We search among 10 crystals that contain nitrogen for one with an elastic constant C13 of 83.08 GPa. A difference of 3.00 GPa is allowed. Each candidate is calculated in turn with PBE in VASP 6.6.1. For each candidate, earlier calculations provide the volume per atom. The following table collects them.

| candidate | structure | volume per atom (Å³) |
|---|---|---|
| Al5GaN6 | P31m | 10.818 |
| Nb2CN | P4/mmm | 11.022 |
| HgSiBiN | P3m1 | 23.760 |
| ScV2BrN2 | P-6m2 | 13.190 |
| HfMoN2 | P-3m1 | 11.003 |
| Ti3CN2 | P-3m1 | 9.788 |
| Nb3CN2 | P-6m2 | 11.120 |
| AlIn2N3 | P-3m1 | 11.489 |
| TiMoN2 | P-3m1 | 9.903 |
| Zr2HfCN2 | I4mm | 12.293 |

Earlier results for crystals that contain nitrogen show a pattern. Those with a larger volume per atom mostly have a lower elastic constant C13. We use this to choose the next candidate.

The first candidate is Zr2HfCN2. Its elastic constant C13 comes out as 108.07 GPa.

The value is above the target. Next comes ScV2BrN2, whose volume per atom is larger at 13.190 Å³. The result is 83.09 GPa.

This crystal meets the target of 83.08 GPa. The search ends after two runs.